**Finding the share of Hg replaced by Pb that gives HgS (zinc blende) a chosen mean nearest-neighbour distance**

Calculations with CAM-B3LYP in VASP 6.6.1 seek the share of Hg replaced by Pb at which the mean nearest-neighbour distance of HgS (zinc blende) equals 2.61 Å, within 0.02 Å. Calculations are available only at 0, 25, 50, 75 and 100 %.

The search starts at 0 %. This gives 2.57 Å. A result that is too low at an extreme setting leaves settings on one side only. The search therefore continued with 25 %. This run gave 2.62 Å. This is within the tolerance, and the search ended.